## Finding the strain along [100] under uniaxial stress at which AlAuSe2 (Pmn2_1) reaches a chosen band gap

Using SIESTA with LDA, several runs were made to find the strain along [100] under uniaxial stress at which AlAuSe2 (Pmn2_1) has a band gap of 0.25 eV, allowing a difference of 0.01 eV. A separate method, PBE+D3(BJ), was used to relax the crystal structures before these calculations were made. No settings other than -2.4, -1.2, 0, +1.2 and +2.4 % can be used in the calculations.

The first run, at 0 %, gives 0.32 eV.

This is too high, and one run alone does not show which way to go, so a second run is made at +2.4 %. It gives 0.42 eV.

From the last two runs, a straight line would reach the target near -1.7 %. Since the nearest available setting is -1.2 %, the next run uses it and gives 0.24 eV.

This is within the tolerance of the target, so the search ends here.